Which of 13 crystals of space group Pnma reaches a linear thermal expansion coefficient at 300 K of 27.03 ×10⁻⁶/K, within 0.70 ×10⁻⁶/K? We answer this with PBEsol in Quantum ESPRESSO 7.5, calculating one candidate at a time.

Each candidate already has a shear modulus from earlier calculations. The table collects these values.

| candidate | shear modulus (GPa) |
|---|---|
| ZrPdSi | 100 |
| BaCl2 | 12 |
| LaSi | 42 |
| LaGe | 41 |
| CaF2 | 32 |
| SrH2 | 26 |
| CaH2 | 35 |
| Ba2Si | 13 |
| ZrPtSi | 111 |
| Ca2Si | 23 |
| TlAgTe | 12 |
| TlAgSe | 14 |
| TiSi | 106 |

In earlier results, crystals of space group Pnma whose shear modulus is higher mostly show a linear thermal expansion coefficient at 300 K that is smaller. The choice of candidates relies on this.

For SrH2, the first candidate, the calculation yields 14.74 ×10⁻⁶/K. To raise the value, the next candidate is BaCl2, with a lower shear modulus of 12 GPa. It gives 26.71 ×10⁻⁶/K. With this result inside the tolerance, the search is complete.